Tuning the volume per atom of NbMoSe4 (P-3m1) by strain along [11-20] under uniaxial stress

To find the strain along [11-20] under uniaxial stress giving NbMoSe4 (P-3m1) a volume per atom of 21.215 Å³ (tolerance 0.010 Å³), a series of rev-vdW-DF2 calculations was run in VASP. Only the settings -0.75, 0, +0.75 and +1.5 % can be run.

A first calculation at +1.5 % yields 21.409 Å³. Stretching a crystal usually gives it more volume, and the value so far is too high. The next run accordingly uses 0 % and yields 21.214 Å³. The deviation from the target is within the tolerance, which ends the search.